The density of BaS (rock salt) as a function of the pressure

This section asks which pressure gives BaS (rock salt) a density of 4.58 g/cm³, within 0.01 g/cm³. Each run is an LDA calculation in Quantum ESPRESSO. We can run calculations at 0, 0.5, 1 and 1.5 GPa, and at no other settings.

We start at 1.5 GPa, which gives 4.66 g/cm³. It is well established that pressure raises the density. With the current value too high, the sensible next choice is 0.5 GPa, and it yields 4.58 g/cm³. This meets the tolerance, and the search ends here, having taken two runs in total.